Screening crystals of space group Pnnm for a target minimum optical phonon frequency

Which of 9 crystals of space group Pnnm has a minimum optical phonon frequency of 214.0 cm⁻¹ within 5.0 cm⁻¹ is determined by PBE calculations in CP2K 2026.2, one candidate at a time.

Each candidate's bulk modulus, as obtained in earlier calculations, is given in the table.

| candidate | bulk modulus (GPa) |
|---|---|
| FeSe2 | 117.72 |
| RuP2 | 186.40 |
| RuSe2 | 128.57 |
| OsSe2 | 141.95 |
| FeP2 | 178.13 |
| PtAs2 | 128.20 |
| IrTe2 | 103.10 |
| RuAs2 | 148.14 |
| FeS2 | 147.61 |

Earlier results for crystals of space group Pnnm show that those with a higher bulk modulus mostly have a higher minimum optical phonon frequency, which guides the choice. First, RuSe2 is calculated: 123.0 cm⁻¹. The result is too low. Next is FeP2, whose bulk modulus is higher (178.13 GPa), giving 209.8 cm⁻¹. This lies within tolerance, so this crystal is the one sought.